# Control of the pressure to set the lattice parameter a of Cu3Pt (Cu3Au type)

For Cu3Pt (Cu3Au type), the pressure required for a lattice parameter a of 3.711 Å within 0.002 Å is located by successive PBE runs in VASP 6.6.1. Calculations are available only at the following settings: 0, 2.5, 5 and 7.5 GPa.

The first setting, 5 GPa, yields 3.695 Å. The current value is too low. Since pressure usually shortens the lattice parameters, the next run uses 2.5 GPa and gives 3.712 Å. With this result inside the tolerance, the search concludes after two runs. Interpolating between the calculated points, 3.711 Å is reached at about 2.65 GPa.